At which biaxial strain in the (0001) plane does the minimum direct gap of ZnSnO3 (R3c) come to 1.102 eV, within 0.005 eV? Calculations with PBE in VASP give the answer. Keep in mind that runs exist for -3.6, -2.4, -1.2 and 0 % only.

The search begins with a run at 0 %. The result is 1.051 eV. With the first run at the edge of the range and its value too low, there is just one direction left. We continue with −1.2 % and obtain 1.102 eV. This meets the target within the tolerance. In total the search took two runs.